This search asks at which pressure the elastic constant C11 of NbP (I4_1md) reaches 361.53 GPa, within 4.00 GPa. PET-OMAD-S calculations in UPET 0.3.1 answer it. The data set contains runs at 0, 3, 6 and 12 GPa only.

A first run at 0 GPa returns 290.21 GPa.

The search opens at the extreme setting, and the result falls short of the target. Settings on one side are all that is left, and the next run, at 6 GPa, yields 325.21 GPa.

The last two runs, joined by a straight line, point to about 12.2 GPa. The closest available setting, 12 GPa, gives 362.12 GPa.

This value falls within the tolerance of the target, so the search ends here after three runs.